Runs with rigid-ion Morse in LAMMPS were carried out on Ge3SnO8 (C2/m) to find the share of Ge replaced by Si that gives a volume per atom of 10.01 Å³, within 0.04 Å³. For this question, results can be obtained at 0, 33.3, 66.7 and 100 % only.

A first run was made at 33.3 %, giving 9.73 Å³. The result is too low. Since one run does not show which way to go, a second run was made at 0 %, giving 10.00 Å³. This agrees with the target of 10.01 Å³ within the tolerance. The search is therefore completed, after two runs.